This section searches for the strain along [100] under uniaxial stress at which GaIn3Bi3Sb (Pmm2) has a transverse strain of -0.37 %, within 0.04 %. The runs use PBEsol in VASP. Results are available for -1, -0.5, +0.5 and +1 %, and nowhere in between.

Starting at -1 % gives a value of 0.45 %. It is known that a crystal that is stretched in one direction usually shrinks across it. With the current value too high, the next setting is +0.5 %, and it gives -0.20 %. Following a straight line through the last two points, the target should be reached near +0.89 %. At +1 %, the closest available setting, the result is -0.40 %. This is within the tolerance, so the search ends here.